Target: a density of 1.78 g/cm³, within 0.30 g/cm³. The candidates are 13 crystals of space group Fd-3m. We run r2SCAN calculations in GPAW 26.7.0, one crystal after another. Known values of mean atomic mass for the candidates:

| candidate | mean atomic mass (u) |
|---|---|
| La2Ti2O7 | 44.1 |
| SiO2 | 20.0 |
| LiCd | 59.7 |
| SiSe2 | 62.0 |
| SnSe2 | 92.2 |
| Ru2Bi2O7 | 66.6 |
| ZnCu | 64.5 |
| GeSnTe2 | 111.6 |
| LiPb | 107.1 |
| SiS2 | 30.7 |
| ZnAg | 86.6 |
| LiSi | 17.5 |
| Ni3S4 | 43.5 |

Among crystals of space group Fd-3m, a higher mean atomic mass mostly goes with a higher density. This comes from earlier results. It helps us pick the next candidate.

The first candidate is SiSe2. Its density comes out as 2.10 g/cm³. Above target. The next choice is LiCd, with a lower mean atomic mass of 59.7 u. Its result is 5.35 g/cm³. Against expectation, LiCd lands further from the target. Other factors besides the mean atomic mass play a role. Since the value is too high, we look for a lower mean atomic mass. SiO2 has 20.0 u. It gives 1.94 g/cm³. This is the crystal the search was after. It took three runs to find it.